I want to find which of the 16 crystals that contain aluminium reaches a formation energy of -2.058 eV/atom, within 0.080 eV/atom. To answer this I calculate one candidate at a time with SevenNet-0 in SevenNet.

For each candidate, the volume per atom is known from earlier calculations:

```
candidate,structure,volume per atom (Å³)
YSc4Al2N7,Cm,11.25
AlGa2InO6,R3,10.41
AlCu,C2/m,14.00
YAlNi4,P-6m2,14.23
AlTlAsP,P3m1,26.24
Mn2ZnAl4Ni,Pmmm,13.45
Sc3Al2InN6,P3m1,13.50
Mn2Al2SiGe,P4mm,14.42
Al3Sb2P,I-4m2,26.47
AlBiO3,R3m,11.46
Nb3AlRu8,R3m,15.50
Sc3Al,P6_3/mmc,21.89
Ta3Al3C5,P6_3/mmc,11.48
La2LuAlO6,P3m1,14.10
Al6SbAs4P,Cm,23.96
TaAl3,I4/mmm,15.99
```

Among crystals that contain aluminium, a larger volume per atom has mostly gone with a higher formation energy in earlier results, so I chose the next candidate on that basis.

I began with Ta3Al3C5. Its formation energy comes out as -0.396 eV/atom.

That is too high, so the next candidate should have a smaller volume per atom. I chose AlGa2InO6, whose volume per atom is 10.41 Å³. It gives -2.055 eV/atom.

This crystal meets the criterion, so I stopped after two runs.